Calculations with PBE in VASP 6.6.1 were used to determine the pressure at which LuY2ClO4 (P4/mmm) attains a minimum direct gap of 2.013 eV, within 0.020 eV. Only the settings 0, 3, 6 and 9 GPa are accessible in the present set of runs.

Our initial setting of 0 GPa gives 2.209 eV.
3 GPa was tried next, because the first run, made at the end of the range of settings, gave a value that was too high and left candidates on one side only. It gave 2.024 eV.
This lies within the tolerance, and the search for 2.013 eV ended after two runs.